### Looking for the strain along [001] under uniaxial stress that gives Ir (fcc) the wanted volume per atom

Looking for the strain along [001] under uniaxial stress that puts the volume per atom of Ir (fcc) at 14.30 Å³ to within 0.01 Å³, using MEAM calculations in LAMMPS. The available settings are limited to 0, +1.2, +2.4 and +3.6 %, and the answer must be sought among these.

Run 1 at 0 % gives 14.16 Å³.

The value so far is too low. Since stretching a crystal usually gives it more volume, the next run uses +1.2 %, which gives 14.23 Å³.

The linear estimate says about +2.4 %. We ran the nearest available setting, +2.4 %, and got 14.30 Å³.

That is within the tolerance, so the search stops here after three runs.